**The biaxial strain in the (001) plane at which ZrHfO4 (P2_1) reaches a given minimum direct gap**

The runs below search for the biaxial strain in the (001) plane that gives ZrHfO4 (P2_1) a minimum direct gap of 3.770 eV, allowing 0.007 eV either way. They were done with PBEsol in VASP. Calculations exist at -3.6, -2.4, -1.2 and 0 %. Settings in between were not run.

The search starts at 0 %, where the result is 3.747 eV. The first run used a setting at one end of the available range, and its value came out too low. Only settings on one side of it remain, so the next run uses -2.4 %. It gives 3.809 eV. From a straight line through the last two points, the target lies at about -0.9 %. The run at -1.2 %, which is closest to that, gives 3.765 eV. This meets the target of 3.770 eV within the tolerance. The search took three runs in total.